# Screening crystals of space group Cm for a wanted maximum zone-centre phonon frequency without LO shift

Which of these 14 crystals of space group Cm has a maximum zone-centre phonon frequency without LO shift of 848.53 cm⁻¹, to within 20.00 cm⁻¹? We work through them one at a time with PET-MAD-S 1.6 in UPET. We have the mean atomic mass for all candidates in hand. Here it is.

| candidate | mean atomic mass (u) |
|---|---|
| Si3SnC4 | 31 |
| Zn7Te5SeS | 86 |
| Zn2Cd3Se2S3 | 72 |
| GeSn2Sb | 108 |
| WMoAs2P2 | 82 |
| Sc3GaP4 | 41 |
| WMoSbP3 | 82 |
| TaVCN | 64 |
| Al2GaAuSb4 | 101 |
| Si3GeSnC3 | 39 |
| WMoAsP3 | 75 |
| Zn4TeS3 | 61 |
| Hg10TeSe8S | 140 |
| Ga2B2PN3 | 29 |

For crystals of space group Cm, earlier results show a maximum zone-centre phonon frequency without LO shift that is mostly lower where the mean atomic mass is higher. We let this guide which candidate to try. We start with WMoAsP3, which gives 451.80 cm⁻¹. The result is below the target. We move to a lower mean atomic mass and pick Ga2B2PN3 (29 u), which gives 983.35 cm⁻¹. Fitting a straight line to the last two results gives an estimated mean atomic mass of 41 u. Sc3GaP4, at 41 u, is the best match left. It yields 356.75 cm⁻¹. A linear estimate from the last two results points to a mean atomic mass of about 32 u. The closest remaining candidate is Si3SnC4, at 31 u. It gives 843.48 cm⁻¹. This is within the tolerance, so the search ends with this crystal after four runs.